For AlAgSe2 (I-42d), the strain along [001] under uniaxial stress is sought at which a volume per atom of 25.46 Å³ is obtained, with a tolerance of 0.01 Å³. All runs were carried out with MACE-MPA-0 in MACE. Only the settings -1, -0.5, 0, +0.5 and +1 % could be sampled in the runs.

At 0 %, a value of 25.40 Å³ is obtained.

Because stretching a crystal usually gives it more volume, and the current value is too low, the search was moved to +0.5 %. There, 25.43 Å³ was obtained.

Assuming a linear dependence between the last two points, the target would be reached at about +1.00 %. At +1 %, the nearest setting available, 25.46 Å³ is obtained.

This result meets the target within the tolerance. The search was accordingly concluded, three runs having been made in all.

For reference, the full sequence of runs is provided in the table that follows.

| strain (%) | volume per atom (Å³) |
|---|---|
| 0 | 25.40 |
| 0.5 | 25.43 |
| 1 | 25.46 |